The aim is to find the share of Ga replaced by In at which the lattice parameter a of Ga3AsP2 (Cc) reaches 7.002 Å, within 0.040 Å. Calculations with r2SCAN+rVV10 in the unnamed plane-wave code are used to answer this. Calculations are available only at 0, 33.3, 66.7, 83.3 and 100 %, so the question can be answered only for these settings.

Starting at 66.7 %, the calculation returns 7.105 Å. With the result above the target and no direction yet known, a second run at 83.3 % is needed. It gives 7.197 Å.

A linear estimate based on the last two results gives about 48 %. At 33.3 %, the nearest available setting, the value is 6.920 Å. The target 7.002 Å falls between the results for 33.3 % and 66.7 %, which are adjacent settings. Both miss the tolerance. Closest: 33.3 %, at 6.920 Å. A straight line between the two results crosses the target near 48 %.